The minimum direct gap of AlGa3O6 (R3) depends on the biaxial strain in the (0001) plane. We look for the setting that gives 3.53 eV, within 0.04 eV. Each run uses r2SCAN+D3(BJ) in VASP. The geometries are those relaxed with PBE, not with the method used for the values. Our data set gives results at -1.5, 0, +1.5 and +3 % only.

Run one uses 0 % and yields 3.87 eV. The value is too high. One run does not show which way to go, so we try +3 %. It gives 3.17 eV. The last two runs give a linear estimate of about +1.5 %. We choose +1.5 %, the closest setting, and find 3.56 eV. This meets the target of 3.53 eV. The search ends.